Using VASP with HSE06, we calculate the band gap of one candidate at a time until one of the 11 crystals that contain sulfur comes within 0.08 eV of 0.66 eV. The crystal structures were relaxed beforehand with a different method, r2SCAN.

We do know one thing in advance: the mean atomic mass of each candidate, listed below.

```
candidate,structure,mean atomic mass (u)
Zn5HgSe2S4,P3m1,68
Zr2Hf2SeS7,Cm,70
Mg4Hg2Te4SeS,C2,93
Ag3AsS4,I-42m,66
CdHg4S5,Imm2,108
KS,P-62m,36
Zn4Hg2Te4SeS,C2,107
Mg3CdSeS3,R3m,45
GaCuHg2S4,I-42m,83
BaPtS3,P6_3/mmc,86
SnS,Cmcm,75
```

We can use what is known about crystals that contain sulfur. In earlier results, those with a higher mean atomic mass mostly had a smaller band gap, and we choose the next candidate accordingly.

1. For Zr2Hf2SeS7, our first candidate, the calculation gives 1.15 eV.
2. Since we are above the target, we move to a higher mean atomic mass. The candidate is GaCuHg2S4 (83 u), and it gives 1.08 eV.
3. To bring the result down, we pick a crystal with a higher mean atomic mass, namely Mg4Hg2Te4SeS at 93 u. The calculation gives 1.73 eV.
4. Here the rule of thumb fails: Mg4Hg2Te4SeS takes us further from the target. The mean atomic mass alone does not decide the result, but we continue. To bring the result down, we pick a crystal with a higher mean atomic mass, namely CdHg4S5 at 108 u. The calculation gives 0.70 eV.

CdHg4S5 meets the target with 0.70 eV, after four runs.